### Finding the biaxial strain in the (11-20) plane that gives In2O3 (R-3c) a chosen density

We want to find the biaxial strain in the (11-20) plane at which In2O3 (R-3c) has a density of 7.103 g/cm³, with a tolerance of 0.010 g/cm³. To do this, we run PBEsol calculations in VASP at several settings. Keep in mind that the search is limited to the settings -1.5, -0.75, 0, +0.75 and +1.5 %, because runs can only be carried out at these.

The first run, at −1.5 %, gives 7.328 g/cm³. The result so far is too high. Since stretching a crystal usually lowers its density, the next setting should lie on the side that corrects this, so we ran 0 %, which gave 7.210 g/cm³. From a linear estimate based on the last two runs, about +1.36 % should reach the target. The closest setting available is +1.5 %, giving 7.098 g/cm³. This result meets the target within the tolerance, so we stopped the search at this point.